The band gap of Ca2GeO4 (I4/mmm) should come to 4.921 eV, within 0.020 eV. The biaxial strain in the (001) plane that achieves this is sought with B1WC in VASP. Before these calculations, all structures had been relaxed with HSE06. At -1.5, -0.75, 0, +0.75 and +1.5 % a run is possible, and at no other setting.

Run one: 0 %, giving 4.819 eV.
Too low so far. With a single point the direction is unknown, so −1.5 % is tried next, giving 5.026 eV.
By a linear estimate, the target lies near −0.74 %. The next run uses the nearest setting, −0.75 %, and returns 4.920 eV.
Here the search ends, since the result is within the tolerance.